**Finding the right transverse speed of sound among crystals of space group R3m**

Here the search runs over 13 crystals of space group R3m: the aim is a transverse speed of sound of 3.428 km/s, within 0.100 km/s, and each candidate is calculated on its own with PBE in GPAW 26.7.0.

Here are the candidates alongside their mean nearest-neighbour distance, as found in earlier calculations.

| candidate | mean nearest-neighbour distance (Å) |
|---|---|
| CuAgBr2 | 2.540 |
| YScN2 | 2.147 |
| Al2SbAs | 2.541 |
| Al2PN | 2.044 |
| Ge4Te3S | 2.669 |
| Si6SnPb | 2.467 |
| MgCdTe2 | 2.827 |
| MgHgTeSe | 2.679 |
| BaCeO2F2 | 2.353 |
| NaScTeS | 2.781 |
| Si6GeSn | 2.424 |
| GaAlSb2 | 2.690 |
| GeSnTeSe | 2.867 |

The choice is guided by what earlier results show for crystals of space group R3m: those with a larger mean nearest-neighbour distance mostly have a lower transverse speed of sound. For Al2PN, the first crystal calculated, the transverse speed of sound is 4.626 km/s. To bring the value down, the next choice has a larger mean nearest-neighbour distance: BaCeO2F2, at 2.353 Å, giving 2.313 km/s. A straight line through the last two points suggests a mean nearest-neighbour distance near 2.204 Å. Of those left, YScN2 (2.147 Å) comes closest, and yields 2.916 km/s. Here the search runs out of candidates. The guiding rule and the figures gathered over three runs suggest that the crystal in question ought to have a mean nearest-neighbour distance between 2.044 Å and 2.147 Å. None of the untried crystals falls within those bounds, however. The best result remains that of YScN2, at 2.916 km/s.